For Zn3PbTe2Se2 (Cm), the volume per atom depends on biaxial strain in the (010) plane. The aim is a value of 26.8 Å³, within 0.1 Å³. The calculations are done with PBEsol in GPAW. The settings at which a calculation may be performed are restricted to -2.4, -1.2, 0, +1.2 and +2.4 %.

At 0 %, the first run yields 27.5 Å³.

So far the result was too high. It is known that stretching a crystal usually gives it more volume. That pointed to -2.4 % as the next setting. The run gave 26.8 Å³.

The target is 26.8 Å³, and this is within the tolerance. We stop here.